A crystal with a given density among crystals of two elements

Among 11 crystals of two elements, we look for one with a density of 10.032 g/cm³, to within 0.500 g/cm³. Candidates are calculated one after another with MS2 in GPAW.

Known values of the mean atomic mass for the candidates are listed here.

```
candidate  structure  mean atomic mass (u)
LiAu       CsCl type                 102.0
LuAu       CsCl type                 186.0
CuRu2       fluorite                  88.6
LiMg       CsCl type                  15.6
Li3Bi       P6_3/mmc                  57.4
CdAg       CsCl type                 110.1
SiGe5           P3m1                  65.2
MoP        NiAs type                  63.5
RbCl        P6_3/mmc                  60.5
LuN        rock salt                  94.5
WN           WC type                  98.9
```

Guide for the search: in earlier results for crystals of two elements, a higher mean atomic mass mostly came with a higher density.

Starting with RbCl, the density comes out as 2.242 g/cm³. The value falls short of the target. A crystal with a higher mean atomic mass is next, CdAg with 110.1 u, and it gives 10.098 g/cm³. The match is within the tolerance, so the search over crystals is complete.